## Finding the strain along [0001] under uniaxial stress that gives ScTlMo2O8 (P-3m1) a set minimum direct gap

The task: find the strain along [0001] under uniaxial stress that gives ScTlMo2O8 (P-3m1) a minimum direct gap of 3.309 eV, within 0.020 eV. We calculate with PBEsol in VASP. We restrict the search to the settings we can compute, which are -2.4, -1.2, 0, +1.2 and +2.4 %.

At 0 % the calculation gives 3.498 eV. The value is too high. One run does not show which way to go, so we try -2.4 %. It gives 3.308 eV. This lies within the tolerance of the target, so the search ends. An interpolation gives about -2.39 % for exactly 3.309 eV.